### A search of crystals that contain tantalum for a chosen elastic constant C11

Which of 10 crystals that contain tantalum comes to an elastic constant C11 of 182.6 GPa, give or take 20.0 GPa? To find out, PET-OMat-S calculations in UPET are run for one candidate at a time. Earlier calculations give the formation energy of each candidate, as listed in the table below.

| candidate | structure | formation energy (eV/atom) |
|---|---|---|
| Zr3Ta3NiGe2 | P-62m | −0.32 |
| Ta4Co4NiRu | P4/mmm | −0.15 |
| TaSiGe2 | P-4m2 | 0.64 |
| Ta3Si3Ge5C | P3m1 | 0.35 |
| Ta3Nb5C8 | P3m1 | −0.17 |
| ZrTaInC | P-6m2 | −0.59 |
| Ta4MoC5 | R-3m | −0.48 |
| TaCo4Mo | F-43m | −0.09 |
| Ta2CrWN2 | P4mm | −0.75 |
| TiTa8AlC6 | P-6m2 | −0.58 |

Within crystals that contain tantalum, previous results suggest that a higher formation energy usually comes with a lower elastic constant C11, so the formation energy serves as a guide.

The calculation for TiTa8AlC6, the first candidate, yields an elastic constant C11 of 410.6 GPa.

As the result is too high, the search moves to a higher formation energy and takes TaCo4Mo (−0.09 eV/atom), which comes out at 352.8 GPa.

Since the result lies above the target, the next candidate should have a higher formation energy. The crystal Ta3Si3Ge5C, with 0.35 eV/atom, gives 89.2 GPa.

After three runs, the closest result remains that of Ta3Si3Ge5C, at 89.2 GPa. The search rule and the values obtained so far indicate that the wanted crystal has a formation energy between −0.09 eV/atom and 0.35 eV/atom, and as no untried candidate lies in that range, the search ends without a match.